The runs below search 8 crystals that contain lithium for one with a band gap of 7.16 eV, within 0.30 eV. Candidates are taken in turn, and each is calculated with r2SCAN+rVV10 in VASP. The known mean atomic masses of the candidates are given in the table that follows.

| candidate | structure | mean atomic mass (u) |
|---|---|---|
| LiNbSe3 | P4mm | 67 |
| LiCl | rock salt | 21 |
| LiZnP | half-Heusler | 34 |
| LiBr | rock salt | 43 |
| LiI | rock salt | 67 |
| Li3VNi3O8 | R-3m | 25 |
| LiF | rock salt | 13 |
| LiAg | CsCl type | 57 |

Earlier results for crystals that contain lithium show that those with a higher mean atomic mass mostly have a smaller band gap, and this guided the choice of candidates.

1. A first calculation, for LiNbSe3, returns 0.00 eV.
2. Since the value lies below the target, the search moves to a lower mean atomic mass and takes Li3VNi3O8 (25 u), which yields 0.00 eV.
3. That result is too low, so the next candidate is a crystal with a lower mean atomic mass: LiF, whose mean atomic mass is 13 u. It gives 10.38 eV.
4. A straight line through the last two results puts the target at a mean atomic mass of about 17 u. Of the candidates left, LiCl comes closest, with 21 u, and gives 7.35 eV.

With this the search ended, since this crystal meets the target of 7.16 eV, after four runs in total.